The question is which of 12 crystals that contain hafnium has a formation energy of -0.74 eV/atom, to within 0.10 eV/atom. We answer it with PBE calculations in Quantum ESPRESSO 7.5, one candidate at a time. The following table gives the mean nearest-neighbour distance of each candidate as obtained in earlier calculations.

| candidate | structure | mean nearest-neighbour distance (Å) |
|---|---|---|
| HfNiGe | half-Heusler | 2.5416 |
| HfNbSiC | R3m | 2.3566 |
| ZrHf2SiO8 | P2 | 1.9272 |
| HfCo2Si2 | I4/mmm | 2.3663 |
| Hf2SiSnO8 | P-1 | 1.9213 |
| Hf2TiWO8 | C2/m | 2.0189 |
| Hf2TiNbN4 | Imma | 2.2099 |
| HfTi6C7 | R-3m | 2.1855 |
| HfV3 | P4/mmm | 2.6633 |
| ScZr2HfCu4Si8 | I4mm | 2.5478 |
| ZrHfTi2O8 | C2/m | 2.0008 |
| HfTi3O8 | I-42m | 1.9047 |

In earlier results for crystals that contain hafnium, the formation energy is mostly higher where the mean nearest-neighbour distance is larger. This guides which candidate we examine next.

A first calculation for HfV3 gives 0.09 eV/atom. Being above the target, this points to a crystal with a smaller mean nearest-neighbour distance, and HfNiGe, at 2.5416 Å, yields -0.74 eV/atom. This crystal therefore matches the target of -0.74 eV/atom, and the search stops after two runs.